We have 9 crystals with the zinc-blende structure and want one with a minimum direct gap of 3.27 eV, give or take 0.09 eV. The minimum direct gap is obtained from PBE calculations in FLEUR MaX-R8.1, for one candidate after another. Structural relaxation was carried out earlier with r2SCAN and not repeated for these calculations.

The mean atomic mass is already known for every candidate and is listed below.

```json
[
  {"candidate": "MgSe", "mean atomic mass (u)": 51.6},
  {"candidate": "GaP", "mean atomic mass (u)": 50.3},
  {"candidate": "BeTe", "mean atomic mass (u)": 68.3},
  {"candidate": "ZnSe", "mean atomic mass (u)": 72.2},
  {"candidate": "CdTe", "mean atomic mass (u)": 120.0},
  {"candidate": "ZnTe", "mean atomic mass (u)": 96.5},
  {"candidate": "AlSb", "mean atomic mass (u)": 74.4},
  {"candidate": "CdS", "mean atomic mass (u)": 72.2},
  {"candidate": "AlP", "mean atomic mass (u)": 29.0}
]
```

The choice is guided by what earlier results show for crystals with the zinc-blende structure, namely that a higher mean atomic mass mostly comes with a smaller minimum direct gap. We start with ZnTe, whose minimum direct gap comes out as 1.23 eV. To bring the value up, we pick GaP, whose mean atomic mass of 50.3 u is lower. This yields 1.83 eV. The value is below the target, so we turn to a crystal with a lower mean atomic mass. For AlP, at 29.0 u, the result is 3.25 eV. This is the crystal we were looking for, and the search ends here.